## Searching crystals that contain strontium for a wanted volume per atom

We looked for a crystal among 10 crystals that contain strontium whose volume per atom is 13.33 Å³, with a tolerance of 0.40 Å³. Each candidate was calculated in turn with rSCAN in VASP.

We already have the mean atomic mass for all candidates. It is given in the following table.

```
candidate                  mean atomic mass (u)
BaSrZr2O6 (Fm-3m)                         50.34
SrHfO3 (cubic perovskite)                 62.82
BaSrTi2O6 (Fm-3m)                         41.67
Sr2NbAlO6 (P4/mmm)                        39.11
Sr2Bi (I4/mmm)                           128.07
BaSrZr2O6 (Imm2)                          50.34
SrTiO3 (cubic perovskite)                 36.70
SrAl2Si2 (P-3m1)                          39.55
SrPt5 (P6/mmm)                           177.17
SrNbO3 (cubic perovskite)                 45.70
```

Previous results for crystals that contain strontium suggest that the mean atomic mass and the volume per atom tend to rise together: a higher mean atomic mass mostly means a larger volume per atom. We let this guide our choice.

We started with SrTiO3, which gives 11.93 Å³. The result is too low. SrNbO3, with a mean atomic mass of 45.70 u, is a candidate with a higher mean atomic mass, and it gives 13.12 Å³. This crystal fits the target of 13.33 Å³, and the search ends after two runs.